Dependence of the formation energy of Zr3Au (Pm-3n) on the share of Zr replaced by Ta

This section determines the share of Zr replaced by Ta that brings the formation energy of Zr3Au (Pm-3n) to -0.11 eV/atom, to within 0.02 eV/atom, using PBEsol as implemented in VASP. Calculations are available only at the settings 0, 33.3, 66.7, 83.3 and 100 %.

Starting at 33.3 %, the calculation produces -0.29 eV/atom.

The first result falls short of the target. To learn which way the value changes, a second run is made at 83.3 %, and it yields -0.12 eV/atom. The result falls within the tolerance, which ends the search after two runs.